The goal is to find, among 9 crystals of space group R-3m that contain oxygen, a crystal with an elastic constant C11 of 75.9 GPa. A deviation of 7.0 GPa is accepted. The elastic constant C11 of each candidate is computed separately with PBE in the unnamed code. The table below gives the formation energy of each candidate, taken from earlier calculations.

```
candidate   formation energy (eV/atom)
Li2Mn3CdO8                       −1.74
RbKCd2O3                         −0.78
LiAg3O2                          −0.53
LiInAg6O4                        −0.34
RbKSn2O3                         −1.42
CsS2O6                           −0.58
InAg3O2                          −0.20
CsTe2O6                          −1.14
SrCaO2                           −2.81
```

Among crystals of space group R-3m that contain oxygen, a higher formation energy mostly goes with a lower elastic constant C11. The search uses this rule to choose the next candidate.

First, SrCaO2 is calculated. The result is 173.1 GPa. The result exceeds the target. So we choose Li2Mn3CdO8, whose formation energy is higher at −1.74 eV/atom. Its result is 222.8 GPa. For Li2Mn3CdO8, the result went the wrong way. The formation energy alone does not determine the outcome. Since the value is too high, InAg3O2 is chosen next for its higher formation energy, −0.20 eV/atom. It gives 45.6 GPa. The target is estimated at a formation energy of about −0.46 eV/atom by a straight line through the last two points, and LiAg3O2, with −0.53 eV/atom, is the closest remaining choice. It gives 72.3 GPa. This is the crystal that was looked for. No further candidates need to be checked.